This record asks which of 16 crystals of space group P-6m2 has a longitudinal speed of sound of 7.43 km/s, to within 0.20 km/s. The longitudinal speed of sound is calculated for one candidate at a time with MACE-MPA-0 in MACE 0.3.16. Earlier calculations give the following values of mean nearest-neighbour distance for the candidates:

| candidate | mean nearest-neighbour distance (Å) |
|---|---|
| Au2SnBi | 2.878 |
| HfNb5N6 | 2.223 |
| Al2InCuO4 | 1.964 |
| AlGaW4C2 | 2.273 |
| Sc2InCuO4 | 2.032 |
| CdAu2Ru2Ge | 2.664 |
| MgAg6P4 | 2.678 |
| LuZrHf2 | 3.178 |
| In3Pd8Sb | 2.718 |
| TaNb2CN2 | 2.227 |
| YSc2AlO6 | 2.034 |
| HfTi5N6 | 2.132 |
| VRuN2 | 2.085 |
| TiCo6Mo | 2.493 |
| Hf6AlSiC4 | 2.373 |
| Ti4AlAsC2 | 2.282 |

Earlier work on crystals of space group P-6m2 suggests that their mean nearest-neighbour distances and longitudinal speeds of sound mostly move in opposite directions, a larger mean nearest-neighbour distance going with a lower longitudinal speed of sound. That guided the selection here.

1. VRuN2 is calculated first and gives 7.66 km/s.
2. The value is above the target, so HfTi5N6 is chosen for its larger mean nearest-neighbour distance of 2.132 Å. Its result is 8.38 km/s.
3. The result for HfTi5N6 moved away from the target, against the rule of thumb, so mean nearest-neighbour distance does not decide the matter on its own. The search continues. To bring the value down, a candidate with a larger mean nearest-neighbour distance is needed. Ti4AlAsC2, whose mean nearest-neighbour distance is 2.282 Å, gives 7.46 km/s.

The search ends with this crystal, whose result is within the tolerance.